The task is to find which of 14 crystals that contain lead has a formation energy of -0.439 eV/atom, within 0.100 eV/atom. Single-candidate runs with rSCAN in VASP 6.6.1 are used. The following table gives the mean atomic mass, known beforehand, for every candidate.

| candidate | structure | mean atomic mass (u) |
|---|---|---|
| Nb2SnPb3O9 | Pm | 71 |
| ZrTiPb2O6 | P4/mmm | 65 |
| HfTiPb2O6 | P4/mmm | 74 |
| Ge3Sn2Pb7 | P3m1 | 159 |
| NbPbNO2 | P4/mmm | 69 |
| Hf2SnPb3O9 | Amm2 | 83 |
| Si4Sn5Pb7 | P3m1 | 135 |
| CdPbP2 | P-4m2 | 95 |
| TaPb2BiO6 | Amm2 | 90 |
| SiPb | I-4m2 | 118 |
| ZrTiPb2O6 | I4mm | 65 |
| PbSe | CsCl type | 143 |
| LaSnPb2 | P4/mmm | 168 |
| CaPb2 | P6_3/mmc | 151 |

Trend for crystals that contain lead from earlier results: higher mean atomic mass, mostly higher formation energy. The search follows this trend.

The first candidate is Hf2SnPb3O9. Its formation energy comes out as -2.458 eV/atom.

Below target, so the next choice is PbSe, with a higher mean atomic mass of 143 u. It yields -0.423 eV/atom.

This meets the target within the tolerance, and the search among the crystals ends here.